Which of 13 crystals that contain lanthanum has a Young's modulus of 148 GPa, within 6 GPa? To find out, we calculate the Young's modulus with PET-OMAD-S in UPET 0.3.1, one candidate at a time.

We can start from earlier results, which give the following values of mean nearest-neighbour distance for the candidates.

<table>
<tr><th>candidate</th><th>structure</th><th>mean nearest-neighbour distance (Å)</th></tr>
<tr><td>RbLaO2</td><td>R-3m</td><td>2.5938</td></tr>
<tr><td>La2YS3</td><td>Immm</td><td>2.8109</td></tr>
<tr><td>LaGaSe3</td><td>cubic perovskite</td><td>2.6853</td></tr>
<tr><td>La4P3N</td><td>Pm-3m</td><td>2.9253</td></tr>
<tr><td>LaYNb2O8</td><td>C2</td><td>1.9657</td></tr>
<tr><td>RbLaAsCl</td><td>R3m</td><td>3.0669</td></tr>
<tr><td>LaRh2Si2</td><td>I4/mmm</td><td>2.5474</td></tr>
<tr><td>La2CdGe</td><td>Amm2</td><td>3.0023</td></tr>
<tr><td>LaBi3</td><td>Cu3Au type</td><td>3.5088</td></tr>
<tr><td>LaHfPt2</td><td>Amm2</td><td>2.8331</td></tr>
<tr><td>LaScO3</td><td>P-6m2</td><td>2.1982</td></tr>
<tr><td>LaRu4As12</td><td>Im-3</td><td>2.4890</td></tr>
<tr><td>LaMg2Ag</td><td>Heusler</td><td>3.1311</td></tr>
</table>

For crystals that contain lanthanum, earlier results show that mean nearest-neighbour distance and Young's modulus tend to move in opposite directions: a larger mean nearest-neighbour distance mostly means a lower Young's modulus. We use this to pick the next candidate. We start with La4P3N, which comes out at 79 GPa. The result is below the target, so we turn to a crystal with a smaller mean nearest-neighbour distance, namely LaRu4As12 (2.4890 Å), which gives 192 GPa. On a straight line through the last two results, the target falls at a mean nearest-neighbour distance of about 2.6589 Å. So we try LaGaSe3, the closest one left at 2.6853 Å, and get 69 GPa. Drawing a straight line through the last two points suggests a mean nearest-neighbour distance of roughly 2.5592 Å. The nearest remaining candidate is LaRh2Si2 (2.5474 Å), which gives 189 GPa. The last two results, joined by a straight line, reach the target at a mean nearest-neighbour distance of about 2.5945 Å. Among the remaining crystals, RbLaO2 is nearest with 2.5938 Å, giving 147 GPa. This is the crystal we were looking for.